The minimum direct gap of crystals that contain indium: a targeted screening

The minimum direct gap of 12 crystals that contain indium is to be calculated with r2SCAN0 in the unnamed code, one candidate at a time, until one meets 5.07 eV within 0.10 eV. The calculations start from structures that had already been relaxed with r2SCAN.

The candidates and their known mean atomic mass are listed below.

```
candidate    structure  mean atomic mass (u)
AlInBAs3            Cm                  62.9
AlGa2InO6           Cm                  37.7
Ba3In2O6        I4/mmm                  67.1
GaInCdO4           R3m                  51.6
Al2In2BiAs3       Amm2                  89.7
GaInAs2           P3m1                  83.6
InCuSe2          I-42d                  84.1
Al2In2SbAs3       Amm2                  78.8
AlInCdO4           R3m                  45.5
AlInBP3             Cm                  40.9
ScInCdO4           R3m                  48.0
In2Ge2O7          C2/m                  44.3
```

Among crystals that contain indium, a higher mean atomic mass has mostly gone with a smaller minimum direct gap in earlier results, which helped direct the search.

For the first candidate, AlInBAs3, the calculation gives 2.00 eV.

This is too low, so a crystal with a lower mean atomic mass comes next: AlInBP3, whose mean atomic mass is 40.9 u. It gives 2.26 eV.

The result is below the target, so AlGa2InO6, with a lower mean atomic mass of 37.7 u, is calculated next and gives 5.01 eV.

That places it within the tolerance, and the search concludes after three runs.